The aim is to identify, among 12 crystals that contain indium, a crystal whose minimum optical phonon frequency is 66.8 cm⁻¹ within 3.0 cm⁻¹. Calculations with PBE in GPAW are performed on one candidate at a time. The table below lists the volume per atom of every candidate, taken from earlier calculations.

| candidate | structure | volume per atom (Å³) |
|---|---|---|
| In2SbAs | R3m | 32.708 |
| Al2InSbAs2 | I-4m2 | 27.557 |
| ScIn3N4 | Pm-3m | 12.612 |
| InBP2 | P3m1 | 18.335 |
| GaInBiAs | R3m | 31.316 |
| AlGaIn2Sb4 | P-42m | 32.951 |
| KInTe2 | I4/mcm | 35.903 |
| In3AsP2 | P3m1 | 27.283 |
| YInN2 | I4_1/amd | 13.890 |
| YInP2 | R-3m | 22.054 |
| GaIn2Sb3 | I-4m2 | 33.989 |
| AlInAsP | R3m | 24.844 |

For crystals that contain indium, the minimum optical phonon frequency has been found in most cases to decrease as the volume per atom increases, which informs the selection of the next candidate. The first candidate is YInP2, and its minimum optical phonon frequency comes out at 82.8 cm⁻¹. Because this value is above the target, the next calculation concerns In3AsP2, whose volume per atom is larger, at 27.283 Å³. It returns 42.4 cm⁻¹. A linear estimate from the last two results puts the target near a volume per atom of 24.125 Å³. Of the candidates still available, AlInAsP, at 24.844 Å³, is closest, and its calculation yields 69.9 cm⁻¹. Taken together with the guiding rule, the results place the volume per atom of the desired crystal between 24.844 Å³ and 27.283 Å³, in keeping with the target of 66.8 cm⁻¹. No candidate yet to be examined has a volume per atom in this range, and the search therefore concluded without a result. Of the crystals computed, AlInAsP came closest, with 69.9 cm⁻¹.